Target: a volume per atom of 77.49 Å³, within 1.00 Å³. Candidates: 14 crystals of space group P6_3/mmc. Method: PET-OMat-S in UPET 0.3.1, one calculation per candidate. The table below gives the known mean atomic mass of each candidate.

\begin{tabular}{lr}
\hline
candidate & mean atomic mass (u) \\
\hline
Ba3LiN & 86.6 \\
GaInO3 & 46.5 \\
CsSb & 127.3 \\
InTlS2 & 95.8 \\
ScMoC2 & 41.2 \\
Nb3Al3C5 & 38.2 \\
ScAl3C3 & 23.1 \\
Ti3CrC2 & 36.6 \\
Zr2SnC & 78.3 \\
TiAlPt & 90.0 \\
Nb2FeCo3 & 69.7 \\
TiAs & 61.4 \\
GaSiN2 & 31.5 \\
MnMoN2 & 44.7 \\
\hline
\end{tabular}

In earlier results for crystals of space group P6_3/mmc, a larger volume per atom mostly came with a higher mean atomic mass, so the mean atomic mass serves as a guide.

First up is GaSiN2, which gives 11.73 Å³. Since the value falls short, we turn to CsSb, with a higher mean atomic mass of 127.3 u. The result is 78.03 Å³. That matches 77.49 Å³ closely enough, so this crystal is the one.